The surface energy of films that contain tungsten and the search for a target value

We look among 8 films that contain tungsten for a surface energy of 1.5 J/m² within 0.1 J/m², calculating one candidate after another with PET-OMat-S in UPET 0.3.1.

Each candidate's mean nearest-neighbour distance, taken from earlier calculations, is listed below.

```
candidate     crystal structure    film  mean nearest-neighbour distance (Å)
TaWN2(010)                   Cm   4.5 Å                                2.001
Rh2WO6(001)            P4_2/mnm  18.0 Å                                1.957
NbWSi4(100)                Cmmm   4.6 Å                                2.545
WMo3(110)                P4/mmm   6.7 Å                                2.670
ReW2(001)                  Fmmm  19.8 Å                                2.694
ScWO4(010)                 Cmmm   3.5 Å                                2.035
WMoC2(10-10)              P-3m1   7.6 Å                                2.134
TaW5(100)                  P2/m   5.5 Å                                2.581
```

For films that contain tungsten, earlier results link a larger mean nearest-neighbour distance mostly to a higher surface energy. The next candidate is picked accordingly. For WMoC2(10-10), tried first, the surface energy comes out at 2.2 J/m². Too high, hence Rh2WO6(001), with mean nearest-neighbour distance 1.957 Å, which is smaller. It gives 1.4 J/m². So this crystal is the one sought.